We seek the pressure at which Ni3Cu3Sn2 (R-3m) attains a change in volume per atom of -6.0 %, within 0.2 %, using MACE-MPA-0 calculations in MACE. Calculations are, however, available only at 2.5, 5, 7.5 and 10 GPa, so the answer must be drawn from these settings alone.

The calculation at 5 GPa returns -3.3 %. To learn how the value responds, a second calculation is carried out at 2.5 GPa, the first having come out too high. It yields -1.8 %.

Drawing a straight line through the two most recent results, one expects the target at roughly 9.5 GPa. At 10 GPa, the nearest available setting, the value is -6.0 %. With the target met to within the tolerance, nothing further is required.